# SrO (rock salt): dependence of the volume per atom on share of Sr replaced by Ca

Target: a volume per atom of 16.1 Å³ (tolerance 0.2 Å³) for SrO (rock salt), adjusted through the share of Sr replaced by Ca. Method: PET-OMat-S, UPET. Within this data set, the setting takes the values 0, 25, 50, 75 and 100 % only.

The search starts at 25 %, with a result of 16.8 Å³.

As the value is above the target and its dependence on the setting is not yet known, a further run was made at 50 %, yielding 16.0 Å³. The result agrees with the target of 16.1 Å³ within the tolerance, so no further runs were made.